Search for Ta (bcc): at what thickness of a film with (111) faces is the mean nearest-neighbour distance equal to 2.7666 Å, within 0.0100 Å? Each run is a PET-MAD-S 1.6 calculation in UPET 0.3.1. Runs are available only at 4.8, 10.5, 16.3 and 22 Å.

At 22 Å, the first run gives 2.7885 Å. Since the first value was too high and came from an end setting, the search can only move one way. It moves to 16.3 Å, which gives 2.7626 Å. This meets the target of 2.7666 Å. No further runs.